### Tuning the isotopically pure lattice thermal conductivity at 300 K of NaScO2 (R-3m) by biaxial strain in the (0001) plane

This memo reports a search for the biaxial strain in the (0001) plane at which NaScO2 (R-3m) has an isotopically pure lattice thermal conductivity at 300 K of 7.96 W/(m K), to within 0.20 W/(m K). All runs use PET-OMat-S in UPET. Only the following settings can be checked: -1, 0, +1 and +2 %.

The first run, at 0 %, gives 9.73 W/(m K).

Too high. With only one point the direction is unclear, so +1 % was tried next, giving 8.40 W/(m K).

Since the last step moved toward the target without reaching it, the next run is at +2 %. Result: 7.16 W/(m K).

Result of the search: no setting found. The target, 7.96 W/(m K), falls between the values for the neighbouring settings +1 % and +2 %, and neither is close enough. +1 % is nearer, at 8.40 W/(m K). Interpolating linearly, the target would be reached at about +1.4 %.